Among 9 crystals of space group Pmm2, we look for one with a formation energy of -0.507 eV/atom, within 0.050 eV/atom. The formation energy is calculated with PBEsol using GPAW 26.7.0, for one candidate after another.

For each candidate we already know the mean atomic mass, as the following table shows.

| candidate | mean atomic mass (u) |
|---|---|
| Zn2Cd2GeSnO8 | 48 |
| HfSi2GeO8 | 36 |
| Ge3SnTeSe2S | 82 |
| Ti2TaNbSi4 | 60 |
| Ti4SiGe3 | 55 |
| HfNiSi2 | 73 |
| Nb3Al2W3 | 111 |
| AlGaInAs3 | 73 |
| Ag12Sn3Sb | 111 |

Earlier results for crystals of space group Pmm2 show that those with a higher mean atomic mass mostly have a higher formation energy, and this guides the choice of candidates.

First we calculate Ag12Sn3Sb and obtain -0.033 eV/atom. This is above the target. A lower mean atomic mass should help. Ge3SnTeSe2S has a mean atomic mass of 82 u, and its result is -0.237 eV/atom. A straight line through the last two results puts the target at a mean atomic mass of about 44 u. Of the remaining candidates, Zn2Cd2GeSnO8 comes nearest, with 48 u, and gives -1.446 eV/atom. Below the target: a higher mean atomic mass is needed, and HfNiSi2, at 73 u, gives -0.494 eV/atom. This crystal therefore meets the target, and the search stops after four runs.